### Setting the minimum direct gap of Pb2TeSeO6 (Pm) by strain along [010] under uniaxial stress

Target: a minimum direct gap of 4.38 eV ± 0.01 eV for Pb2TeSeO6 (Pm). Setting varied: strain along [010] under uniaxial stress. Method: PBE0@PBE in GPAW. Crystal structures were taken from earlier PBEsol relaxations. Runs are available only at -3, -2, -1 and 0 %.

At -2 %, the starting point, the result is 4.44 eV.
Too high, but one run gives no direction. A second run at -3 % yields 4.50 eV.
The last two results, joined by a straight line, point to about -1.0 %. We run the nearest available setting, -1 %, and obtain 4.38 eV.
The search is complete after three runs, since this value is within the tolerance.

The complete set of runs, in the order they were made, appears in the table below.

```
strain (%),minimum direct gap (eV)
-2,4.44
-3,4.50
-1,4.38
```